Using PBEsol in GPAW, we search for the pressure at which the volume per atom of Cu3Rh (Cmme) equals 12.13 Å³ to within 0.03 Å³. The only settings at which we can run the calculation are 0, 2, 4 and 6 GPa.

Starting at 6 GPa, we obtain 11.96 Å³.

To correct a value that is too low, we use the fact that pressure lowers the volume per atom. It points to 4 GPa as the next setting, for which we find 12.08 Å³.

That step moved the right way yet fell short, so the next run is at 2 GPa, further along, and it yields 12.21 Å³.

The search ends without a setting that hits the target. The results for the neighbouring settings 2 GPa and 4 GPa bracket 12.13 Å³, but neither lies within the tolerance. Interpolating linearly between them, the target would be reached at about 3.2 GPa, while the closest actual result is that of 4 GPa, 12.08 Å³.